Cd2SiSnO6 (R3): which biaxial strain in the (10-10) plane gives a minimum direct gap of 1.674 eV, to within 0.007 eV? Calculations with AM05 in SIESTA 5.4.2 should answer this. The crystal structures used here come from relaxations done with PBEsol. We are restricted to -3.6, -2.4, -1.2 and 0 %. Any other setting cannot be run.

Began at −1.2 % and got 1.729 eV.

Result above target, direction not yet known. A further run at 0 % gives 1.672 eV.

Inside the tolerance, so search finished. Total: two runs.